Screening crystals of the NiAs type for a target mean nearest-neighbour distance

We are looking for a crystal among 16 crystals of the NiAs type whose mean nearest-neighbour distance is 2.771 Å, to within 0.030 Å. Each candidate is calculated with rSCAN in GPAW, one after the other. To guide the choice, the table gives the mean atomic mass of every candidate, which we already have.

| candidate | mean atomic mass (u) |
|---|---|
| ZnSe | 72.2 |
| AlN | 20.5 |
| GaN | 41.9 |
| CdSe | 95.7 |
| GaP | 50.3 |
| ZrN | 52.6 |
| NbS | 62.5 |
| SnSb | 120.2 |
| TiSb | 84.8 |
| PtBi | 202.0 |
| SiGe | 50.4 |
| PdSb | 114.1 |
| HfS | 105.3 |
| AlAs | 51.0 |
| TiS | 40.0 |
| PdBi | 157.7 |

Within crystals of the NiAs type, earlier results link a higher mean atomic mass to a larger mean nearest-neighbour distance in most cases. This relation shapes the choice of candidates.

The search begins with ZrN, with a mean nearest-neighbour distance of 2.288 Å.

Too low. We therefore moved to a higher mean atomic mass and took PdBi, with 157.7 u. It yields 2.853 Å.

Since the value is too high, we picked SnSb, which has a lower mean atomic mass of 120.2 u. The result is 3.086 Å.

The result for SnSb moved away from the target, against the rule of thumb, so the mean atomic mass is not all that counts. Since the value is too high, we picked NbS, which has a lower mean atomic mass of 62.5 u. The result is 2.518 Å.

A straight line through the last two results puts the target at a mean atomic mass of about 88.2 u. Of the remaining candidates, TiSb (84.8 u) comes nearest, and it gives 2.800 Å.

This crystal is the one we were looking for, so the search stops here.